## Finding a crystal with a set band gap among crystals of space group C222

The task is to find, among 13 crystals of space group C222, a crystal whose band gap is 0.8 eV to within 0.2 eV. Each candidate is calculated separately using VASP 6.6.1 with rSCAN. I did not relax the structures in this step. They come from an earlier relaxation with PBE. The candidates are listed below with their known values of mean atomic mass.

```
candidate   mean atomic mass (u)
HfTi2SnS8                     54
MgZn3Cd2O6                    45
W2MoSi6                       70
Sn2Te6C                      113
Al6Sb4AsP                     63
Sn2CO6                        38
HfSi2O6                       37
Si2GeO6                       25
In8AgAu                      122
In8CuAu                      118
In8AuPd                      122
In8NiAu                      117
Hf2GeO6                       58
```

To choose the next candidate, I relied on earlier results for crystals of space group C222: in these, a higher mean atomic mass mostly comes with a smaller band gap.

1. The first candidate is HfTi2SnS8, with a band gap of 0.5 eV.
2. The value is below the target. I therefore chose MgZn3Cd2O6, with its lower mean atomic mass of 45 u, and got 0.9 eV.

With 0.9 eV for MgZn3Cd2O6, the target of 0.8 eV is met. In all I made two runs.